# Selection of a crystal by minimum direct gap among crystals that contain hafnium

This section searches 9 crystals that contain hafnium for a minimum direct gap of 3.11 eV, within 0.06 eV. Calculations are done individually with Quantum ESPRESSO, using BLYP. Geometry relaxation had been carried out with PBEsol and was not repeated here.

The mean atomic mass of each candidate is already known and is listed below.

| candidate | structure | mean atomic mass (u) |
|---|---|---|
| CaHf2PbO6 | Pmm2 | 70 |
| HfTiSn2O8 | P-1 | 49 |
| HfTi2Pb3O9 | Pmm2 | 69 |
| SrHfAl2O6 | I-42m | 42 |
| Ba2HfPbO6 | P4/mmm | 76 |
| KLaHfSnO6 | F-43m | 57 |
| KLaHfPbO6 | F-43m | 66 |
| ZrHfO4 | R-3m | 56 |
| Ba2Sc4ZrHfO12 | Pm | 46 |

For crystals that contain hafnium, earlier results indicate that a higher mean atomic mass mostly goes with a smaller minimum direct gap. The next candidate is chosen on this basis.

1. The first candidate is HfTi2Pb3O9. Its minimum direct gap comes out as 2.36 eV.
2. The result falls short of the target. The next candidate has a lower mean atomic mass: KLaHfSnO6 (57 u), which gives 3.09 eV.

The crystal therefore matches the target, and no further candidates are needed.